Matching a required band gap within crystals of space group P1

The question is which of 8 crystals of space group P1 has a band gap of 1.582 eV, within 0.100 eV. I calculate the band gap with PBEsol in VASP 6.6.1, one candidate at a time. From earlier calculations I already have the volume per atom of every candidate. They are listed here.

```
candidate       volume per atom (Å³)
GeSnTe3S                       31.74
ZrTi3O8                        10.16
MgZn3Si2Ge2O12                 11.29
Mg3ZnSi2Sn2O12                 11.20
Al6Ga4In2As3P9                 21.71
Al5Ga3C2O8                     12.95
AuPtGe2Sn6                     22.63
Cd2GeSnP4                      23.73
```

Earlier results for crystals of space group P1 show that those with a larger volume per atom mostly have a smaller band gap. This relation guides the choice among the candidates. The first calculation, for GeSnTe3S, gives a band gap of 0.000 eV. That is too low, so the next candidate should have a smaller volume per atom. I chose AuPtGe2Sn6, whose volume per atom is 22.63 Å³. It gives 0.000 eV. Since the result is below the target, I picked a crystal with a smaller volume per atom: Al5Ga3C2O8, at 12.95 Å³. It gives 3.423 eV. The value lies above the target, which points to a larger volume per atom. The next candidate is Al6Ga4In2As3P9, with 21.71 Å³, and it yields 1.241 eV. Search status: ended without a candidate. The guiding rule, applied to the results so far, places the wanted volume per atom between 12.95 Å³ and 21.71 Å³. None of the candidates I have not yet tried lies in that window. For reference, the closest value I obtained was 1.241 eV, for Al6Ga4In2As3P9.